# Tuning the Debye temperature of Ca2PI (R-3m) by share of P replaced by As

Which share of P replaced by As gives Ca2PI (R-3m) a Debye temperature of 256.01 K, within 2.00 K? Runs with PET-OMAD-S in UPET 0.3.1 are used to find it. Runs are available only at 0, 33.3, 66.7 and 100 %.

Starting at 66.7 %, the calculation gives 245.50 K. This is too low. One run does not show which way to go, so a second run is made at 33.3 %. It gives 255.39 K. This value lies close enough to the target of 256.01 K. The search is complete.